The search covers 16 crystals that contain molybdenum. Sought: a maximum zone-centre phonon frequency without LO shift of 1015.7 cm⁻¹ within 30.0 cm⁻¹, calculated with r2SCAN in the unnamed plane-wave code, one candidate per run.

Known in advance for all candidates: the mean atomic mass.

| candidate | structure | mean atomic mass (u) |
|---|---|---|
| W2MoSi6 | C2/m | 70 |
| Pt2Mo | I4/mmm | 162 |
| W2Mo3 | I4/mmm | 131 |
| TiMo | CsCl type | 72 |
| WMo3 | P2/m | 118 |
| TaMo2C2N | P-3m1 | 68 |
| TaW2MoC4 | Pmm2 | 87 |
| NbCo6Mo | P-6m2 | 68 |
| V2MoO8 | Cmm2 | 30 |
| HfNbMoC | P-6m2 | 95 |
| Al3Mo | I4/mmm | 44 |
| WMoO6 | P4/n | 47 |
| Ta2MoO8 | Cmm2 | 53 |
| TaWMoN3 | R3 | 84 |
| TaMoN | P4/nmm | 97 |
| Al5Mo3 | P4/mmm | 53 |

The choice of candidate relies on earlier results for crystals that contain molybdenum, in which a higher mean atomic mass mostly came with a lower maximum zone-centre phonon frequency without LO shift.

First run on TaW2MoC4: 738.8 cm⁻¹.

Since the value is below the target, Al5Mo3 follows, with its lower mean atomic mass of 53 u. It gives 374.6 cm⁻¹.

Contrary to the expected trend, Al5Mo3 ends up further from the target. The mean atomic mass does not account for everything. A lower mean atomic mass should raise the result. Candidate V2MoO8 (30 u) gives 1007.3 cm⁻¹.

This crystal is the one sought. Search complete.